Searching among crystals that contain sulfur for a chosen density

Among 13 crystals that contain sulfur, the aim is one with a density of 5.7 g/cm³, give or take 0.2 g/cm³. The density is calculated with PBE+D3(BJ) in VASP for one candidate after another.

The table below lists the mean atomic mass of each candidate, known beforehand.

| candidate | structure | mean atomic mass (u) |
|---|---|---|
| MnS | zinc blende | 43 |
| FeS2 | Pnnm | 40 |
| MnS | rock salt | 43 |
| PbS | rock salt | 120 |
| ZrSeS | P3m1 | 67 |
| MoS2 | R3m | 53 |
| ZnS | zinc blende | 49 |
| Cd2S | P3m1 | 86 |
| MoS2 | P-6m2 | 53 |
| PtS2 | CdI2 type | 86 |
| PtS2 | P6_3/mmc | 86 |
| Sn5Se8S2 | Cm | 86 |
| CS2 | Cmce | 25 |

Earlier results for crystals that contain sulfur show that those with a higher mean atomic mass mostly have a higher density as well, which helps guide the choice. A calculation for ZnS opens the search and yields 4.2 g/cm³. To bring the value up, a crystal with a higher mean atomic mass is chosen: ZrSeS, at 67 u. It gives 4.8 g/cm³. Below the target, then. Next in line is Cd2S, chosen for its higher mean atomic mass of 86 u, and it gives 5.7 g/cm³. That matches the target of 5.7 g/cm³, so this crystal is the one sought.